Problem: find the share of Al replaced by Ge for which the lattice parameter c of AlAs (wurtzite) is 6.635 Å, within 0.004 Å. Method: calculations with MACE-MPA-0, carried out in MACE 0.3.16. Calculations can only be carried out at the following settings: 0, 5.56, 12.5 and 25 %.

The first run, at 0 %, gives 6.654 Å.

Next comes 5.56 %, which gives 6.635 Å. It is chosen because the first run, made at the extreme setting, gave a value that was too high, so only settings on the opposite side are left to try. Since this value lies within the tolerance, no further run is needed.